Using MACE-MPA-0 in MACE, we calculate the formation energy of 13 crystals that contain niobium one at a time until we find one that reaches -3.16 eV/atom within 0.10 eV/atom. Before starting, we list the mean nearest-neighbour distance of each candidate, which is known from earlier calculations.

```
candidate           mean nearest-neighbour distance (Å)
Nb2AsP (Cc)                                       2.549
TiTaNbCo9 (P4mm)                                  2.560
ZrTa2NbO8 (P-4m2)                                 2.056
Ta4NbCr3C4 (Pm)                                   2.054
NbMnN (I-4m2)                                     2.092
HfTaNbN3 (Cm)                                     2.208
HfTi2NbO8 (C2/m)                                  2.016
TaNbSe5 (I4mm)                                    2.464
LiNbO3 (P4/mbm)                                   2.081
NbMoN2 (Pmm2)                                     2.195
BaNaZrNbO6 (F-43m)                                2.215
NbMo4 (I4/mmm)                                    2.659
TaNb2W2 (I4/mmm)                                  2.795
```

Among crystals that contain niobium, a larger mean nearest-neighbour distance has mostly gone together with a higher formation energy in earlier results. We use this trend to decide which candidate to try next.

For the first candidate, NbMo4, the formation energy comes to 0.26 eV/atom. As the last result is too high, we pick Ta4NbCr3C4, whose mean nearest-neighbour distance of 2.054 Å is smaller, and find -0.37 eV/atom. Since the result is too high, HfTi2NbO8 comes next. Its mean nearest-neighbour distance of 2.016 Å is smaller. The calculation gives -3.16 eV/atom. This crystal thus meets the target of -3.16 eV/atom within the tolerance, and the search is complete after three runs.